Among 11 crystals that contain indium, we searched for one with a shear modulus of 20 GPa, within 2 GPa, calculating the shear modulus with MACE-MPA-0 in MACE 0.3.16 for one candidate at a time.

The following table lists the candidates together with their formation energy, taken from earlier calculations.

| candidate | structure | formation energy (eV/atom) |
|---|---|---|
| Ga2In2Sb3As | Amm2 | −0.1529 |
| AlIn3S6 | R3 | −0.6285 |
| Al2Ga5InAs8 | Cm | −0.3639 |
| InNi3Bi | P-6m2 | 0.0650 |
| TaInSi2O8 | I-4m2 | −2.6327 |
| In4SbAs2P | Pm | −0.1871 |
| AlIn2AsP2 | Cm | −0.3314 |
| In5As2P2N | R3m | −0.0732 |
| Al3InPd2 | Fmm2 | −0.4859 |
| Sc6InN7 | C2/m | −1.6410 |
| In2Fe3Mo3 | R-3m | 0.3004 |

The selection relied on a trend observed earlier for crystals that contain indium: where the formation energy was higher, the shear modulus was mostly lower. The first candidate was Al2Ga5InAs8, with a calculated shear modulus of 31 GPa. Since the value exceeded the target, the next candidate was chosen with a higher formation energy. The calculation for Ga2In2Sb3As (−0.1529 eV/atom) yielded 21 GPa. The search among crystals ended here, as this candidate matched the target within the tolerance.